I looked for a crystal among 9 crystals of space group P-43m with a bulk modulus of 69 GPa within 5 GPa, calculating one candidate at a time with GFN1-xTB in tblite. Earlier calculations already give the mean nearest-neighbour distance of every candidate. They are listed below.

| candidate | mean nearest-neighbour distance (Å) |
|---|---|
| Ti3SiC4 | 1.922 |
| B4AsP3 | 1.992 |
| Si3PbC4 | 1.980 |
| GaAl3As4 | 2.427 |
| Si3SnC4 | 1.945 |
| InB3N4 | 1.720 |
| In4As3P | 2.601 |
| Si3GeC4 | 1.946 |
| In4AsN3 | 2.299 |

Earlier results for crystals of space group P-43m show that those with a larger mean nearest-neighbour distance mostly have a lower bulk modulus. I used this to choose the candidates.

1. B4AsP3 comes first. The calculation gives 159 GPa.
2. Too high. I moved to a larger mean nearest-neighbour distance with GaAl3As4 (2.427 Å), which gives 65 GPa.

So this crystal is the one that was wanted, and no further candidates need to be checked.